The question for this entry: at which pressure does the lattice parameter b of WMo3S8 (Pmm2) reach 11.4928 Å, within 0.0200 Å? We answer it with PET-OMAD-S+D3(BJ) calculations in UPET 0.3.1. Only 0, 1.5, 3 and 4.5 GPa are available as settings for a run.

Starting point: 0 GPa, which gives 11.6972 Å. The value so far is too high. Since pressure usually shortens the lattice parameters, the next setting to try is 3 GPa, which gives 11.4417 Å.

The target lies between the results at 0 GPa and 3 GPa, so the next run is at 1.5 GPa, between the two. It gives 11.5619 Å. The search ends without a match. The target of 11.4928 Å lies between the results for 1.5 GPa and 3 GPa, which are neighbouring settings, but neither result is within the tolerance. The closer one is 3 GPa, with 11.4417 Å. A straight line between the two results reaches the target at about 2.4 GPa.